This search targets a mean nearest-neighbour distance of 2.071 Å, within 0.001 Å, for CaMgF4 (Cmmm). The variable is the strain along [100] under uniaxial stress, and PBE calculations in VASP supply each value. Only the settings 0, +1.2, +2.4 and +3.6 % enter the calculations, so the answer must come from among them.

At +2.4 %, the first calculation yields 2.081 Å. The value so far is too high. Since stretching a crystal usually moves its atoms apart, the search moves to 0 %, which gives 2.063 Å. Drawing a straight line through the two latest results puts the target near +1.1 %. At +1.2 %, the closest setting on offer, the result is 2.071 Å. The value now falls within the tolerance, which ends the search after three runs.